This entry follows a search among 9 crystals that contain aluminium for a minimum direct gap of 1.67 eV, to within 0.10 eV. Each candidate was calculated in turn with vdW-DF-cx in VASP 6.6.1. The crystal structures were relaxed beforehand with PBEsol, a different method from the one used for the values here. The candidates are listed below together with their mean atomic mass, which was already available.

| candidate | structure | mean atomic mass (u) |
|---|---|---|
| GaAlAs2 | R3m | 61.64 |
| GaAlSb2 | P3m1 | 85.06 |
| LaYAl2O6 | R32 | 37.78 |
| YAl7N8 | P4/mmm | 24.36 |
| Al2GaN3 | Immm | 27.62 |
| GaAlN2 | R3m | 31.18 |
| GaAlSb2 | Cm | 85.06 |
| GaAlP2 | R3m | 39.66 |
| Sr2TaAlO6 | P4/mmm | 47.92 |

For crystals that contain aluminium, previous calculations suggest a simple rule: where the mean atomic mass is higher, the minimum direct gap is mostly smaller. The next candidate is picked accordingly.

First in line is GaAlSb2 (Cm). Its minimum direct gap is 0.39 eV. Below the target, so the search turns to a lower mean atomic mass. For GaAlAs2, with a mean atomic mass of 61.64 u, the result is 0.84 eV. That is too low, so a crystal with a lower mean atomic mass comes next: Sr2TaAlO6, with a mean atomic mass of 47.92 u. It gives 1.70 eV. This crystal is the one we were looking for, so the search stops here.